Task: find the biaxial strain in the (001) plane at which the strain normal to the plane of SiGe2C (P-4m2) reaches -0.636 %, within 0.100 %. Calculations with PBEsol in VASP answer this. Runs are possible only at -2, -1, +1 and +2 %.

Run one: -2 %, giving 1.362 %. Because a crystal that is stretched in a plane usually gets thinner across it, a value that is too high calls for a move toward -1 %. There the result is 0.678 %. From the last two runs, a linear estimate gives roughly +0.9 %. +1 % is the nearest setting on offer, and it yields -0.700 %. Close enough to -0.636 %. The search stops after three runs.